### Adjusting strain along [11-20] under uniaxial stress to reach a specified volume per atom in ZnS (P6_3mc)

Which strain along [11-20] under uniaxial stress gives ZnS (P6_3mc) a volume per atom of 19.465 Å³, to within 0.020 Å³? This is determined by calculations with PBEsol in VASP. Runs are possible at -3, -1.5, 0, +1.5 and +3 % only.

At 0 %, the result is 19.239 Å³.

The result so far is too low, and stretching a crystal usually gives it more volume. This points to +3 %. Result: 19.458 Å³. This matches the target within tolerance. Two runs in total.